### Selecting among crystals that contain strontium a crystal with a chosen net spin moment per atom

We wish to identify which of 8 crystals that contain strontium comes within 0.020 μB of a net spin moment per atom of 0.258 μB. Each candidate is calculated separately in SIESTA with vdW-DF-C09. For each candidate, the volume per atom is known from earlier calculations and is shown below.

| candidate | structure | volume per atom (Å³) |
|---|---|---|
| SrCoO3 | cubic perovskite | 10.827 |
| SrRuO3 | Imma | 12.044 |
| Sr3VO4 | Pm-3m | 15.194 |
| SrFeO3 | cubic perovskite | 10.931 |
| SrFeCO2 | P4/mmm | 11.530 |
| Sr2IrS2O2 | Imm2 | 18.167 |
| Sr2HfRuO6 | C2/m | 12.786 |
| SrCo2P2 | I4/mmm | 15.924 |

Within crystals that contain strontium, earlier results show that the net spin moment per atom is mostly smaller when the volume per atom is larger. This observation guides the choice that follows. To begin with, we calculate Sr2IrS2O2 and find a net spin moment per atom of 0.000 μB. The result lies below the target. We therefore turn to Sr3VO4, which has a smaller volume per atom of 15.194 Å³, and obtain 0.000 μB. The result falls short of the target. Following the rule of thumb, we move to a smaller volume per atom and calculate SrRuO3 (Imma), whose volume per atom is 12.044 Å³. The result is 0.345 μB. Assuming a straight line through the two most recent points, the target should correspond to a volume per atom of about 12.838 Å³. We therefore calculate Sr2HfRuO6, whose volume per atom of 12.786 Å³ is closest, and obtain 0.192 μB. After four runs, the search can be brought to a close. The results so far, read together with the guiding rule, place the volume per atom of the wanted crystal between 12.044 Å³ and 12.786 Å³. None of the candidates not yet tried lies in this interval. The nearest value obtained was that of Sr2HfRuO6, at 0.192 μB.